We want the share of Mg replaced by Cd at which PrMg3 (Fm-3m) has a density of 6.4 g/cm³, with a tolerance of 0.2 g/cm³. Each run is a MACE-MPA-0 calculation in MACE 0.3.16. The available settings are 0, 33.3, 66.7 and 100 %. Values between them cannot be run.

We start at 33.3 %. The result is 5.2 g/cm³.

Too low. A single run does not say which way to change the setting, so the next run is at 100 %. It gives 8.1 g/cm³.

The linear estimate from the last two runs is about 61 %. At 66.7 %, the nearest available setting, the result is 6.5 g/cm³.

No further runs are needed, because this value is within the tolerance. In total, the search took three runs.

For reference, the runs described so far are given below in the order of calculation.

```
share replaced (%),density (g/cm³)
33.3,5.2
100,8.1
66.7,6.5
```